**Solution: choosing one of the crystals of space group P312 by its lattice parameter a**

The task is to pick from 9 crystals of space group P312 one whose lattice parameter a is 5.2144 Å, to within 0.0200 Å. I run LDA calculations in GPAW 26.7.0 for one candidate after another. For every candidate the mean atomic mass is known beforehand:

| candidate | mean atomic mass (u) |
|---|---|
| V6SbN2 | 50.60 |
| V6PN2 | 40.52 |
| GaBiTeO6 | 55.81 |
| GaBiSeO6 | 50.41 |
| V6BiN2 | 60.29 |
| GaWBiO6 | 62.06 |
| SrPtTeO6 | 56.25 |
| GaBiSO6 | 45.20 |
| CdSnPbCl6 | 72.34 |

In earlier results for crystals of space group P312, the lattice parameter a is mostly larger when the mean atomic mass is higher. This tells me which candidate to try.

The first candidate is GaBiTeO6. Its lattice parameter a is 5.1369 Å. The result is below the target. Next I try SrPtTeO6, whose mean atomic mass is higher (56.25 u), and obtain 5.1685 Å. The value is too low, so the next candidate is V6BiN2, with a higher mean atomic mass of 60.29 u. It yields 5.5128 Å. I made three runs in total. Taken together with the guiding rule, they narrow the mean atomic mass of the wanted crystal to the range between 56.25 u and 60.29 u. Among the candidates still untried, none has a mean atomic mass there, so I end the search without a result. The closest value was 5.1685 Å, for SrPtTeO6.